Locating a wanted ionisation energy among films that contain potassium

Which of 15 films that contain potassium has an ionisation energy of 6.881 eV, within 0.200 eV? The ionisation energy is calculated with HSE06@PBE in GPAW, one candidate at a time. The calculations start from structures that had been relaxed beforehand with PBEsol.

Earlier calculations give the following band gap for each of the candidates.

| candidate | crystal structure | film | band gap (eV) |
|---|---|---|---|
| KI(001) | rock salt | 7.0 Å | 4.983 |
| K2GeF6(10-10) | P-3m1 | 14.6 Å | 8.315 |
| K2MgCl4(100) | I4/mmm | 12.3 Å | 5.770 |
| RbKCl2(110) | – | 9 Å, Rb at the surface | 5.606 |
| KYF4(11-20) | R-3m | 7.9 Å | 8.500 |
| CsKBr2(11-20) | P-3m1 | 4.7 Å | 5.448 |
| Cs2RbKS6(010) | Cm | 11.4 Å | 2.534 |
| K4TeC4S3N4(010) | – | 13 Å, Te at the surface | 4.625 |
| KF(110) | rock salt | 3.8 Å | 6.785 |
| KClO4(001) | Pnma | 10.9 Å | 7.644 |
| KCSN(010) | Pbcm | 9.9 Å | 5.338 |
| K4NaCl5(001) | I4/m | 6.1 Å | 6.206 |
| CsKS(110) | half-Heusler | 10.9 Å | 2.644 |
| KCl(110) | – | 9 Å, K at the surface | 5.689 |
| RbKPtC2(11-20) | – | 10 Å, Rb at the surface | 1.582 |

Among films that contain potassium, a larger band gap has mostly gone with a higher ionisation energy in earlier results, and the search uses this as a guide. For the first candidate, KCSN(010), the calculated ionisation energy is 6.656 eV. The result lies below the target. The next candidate therefore has a larger band gap: RbKCl2(110), at 5.606 eV, which gives 6.646 eV. The result for RbKCl2(110) moved away from the target, against the rule of thumb, so the band gap is not all that counts. The search continues. With the value too low, a candidate with a larger band gap follows. K2MgCl4(100), whose band gap is 5.770 eV, gives 7.223 eV. This is above the target, and KCl(110) is chosen next for its smaller band gap of 5.689 eV. It yields 6.879 eV. The search ends here, as this crystal is the one that was looked for.